To find the biaxial strain in the (001) plane that brings the density of SiGe (zinc blende) to 3.905 g/cm³ (tolerance 0.005 g/cm³), we ran a series of Tersoff calculations in LAMMPS 22 Jul 2025. Within this study, runs can be made at -1, -0.5, 0, +0.5 and +1 % and at no other setting.

Our initial setting of -0.5 % gives 3.954 g/cm³. At this stage the result was too high. It is known that stretching a crystal usually lowers its density, so +0.5 % was chosen next, giving 3.908 g/cm³. No further settings were tried, as this value falls within the tolerance. The search thus required two runs.